Which of 13 crystals of space group Pa-3 has a minimum direct gap of 1.2 eV, within 0.2 eV? Candidates are run in turn with PBE in Quantum ESPRESSO 7.5. The candidates and their mean nearest-neighbour distances, as obtained in earlier calculations, are listed here.

| candidate | mean nearest-neighbour distance (Å) |
|---|---|
| HfS2 | 2.5745 |
| AlHO2 | 1.3863 |
| CdSe2 | 2.5495 |
| RuSe2 | 2.4928 |
| HfS2O6 | 1.6119 |
| MgTe2 | 2.8569 |
| TiO2 | 1.9997 |
| ZnSe2 | 2.4884 |
| MgF2 | 2.0481 |
| ZrS2O6 | 1.6134 |
| GeO2 | 1.9473 |
| MgO2 | 1.7081 |
| SnS2O6 | 1.6225 |

In earlier results for crystals of space group Pa-3, mean nearest-neighbour distances and minimum direct gaps mostly moved in opposite directions: a larger mean nearest-neighbour distance, a smaller minimum direct gap. This trend guides the selection here.

Starting with ZrS2O6, the calculated minimum direct gap is 3.5 eV.

Too high. Moving to a larger mean nearest-neighbour distance, TiO2 (1.9997 Å) is calculated and yields 1.7 eV.

By a linear estimate the target corresponds to a mean nearest-neighbour distance of about 2.1070 Å. The nearest remaining candidate, MgF2 (2.0481 Å), gives 6.7 eV.

The result for MgF2 moved away from the target, against the rule of thumb. Mean nearest-neighbour distance is therefore not the only factor. The search continues. Since the result is above target, MgTe2 is chosen for its larger mean nearest-neighbour distance of 2.8569 Å. It gives 1.1 eV.

The value agrees with 1.2 eV within tolerance, which identifies this crystal as the one being searched for.